### Looking through elemental crystals for a given Drude plasma energy

We look among 9 elemental crystals for one with a Drude plasma energy of 3.1 eV, within 0.3 eV. The Drude plasma energy is calculated with optB86b-vdW in VASP 6.6.1, one candidate after another.

As a starting point, earlier calculations supply the volume per atom of each candidate, summarised below.

| candidate | volume per atom (Å³) |
|---|---|
| Hf (bcc) | 21.556 |
| Pb (bcc) | 30.757 |
| Ba (fcc) | 58.554 |
| Cu (fcc) | 11.662 |
| Mo (bcc) | 15.561 |
| Ir (fcc) | 14.382 |
| Ti (fcc) | 16.884 |
| Ba (bcc) | 58.361 |
| Li (fcc) | 20.582 |

To guide the choice, we rely on earlier results for elemental crystals: in these, a larger volume per atom is mostly found together with a lower Drude plasma energy. The search opens with Ir, which gives 10.4 eV. To bring the value down, the next candidate is Ba (fcc), with a larger volume per atom, namely 58.554 Å³. Its result is 2.9 eV. With this value inside the tolerance, the search is complete after two runs, and this crystal is the one sought.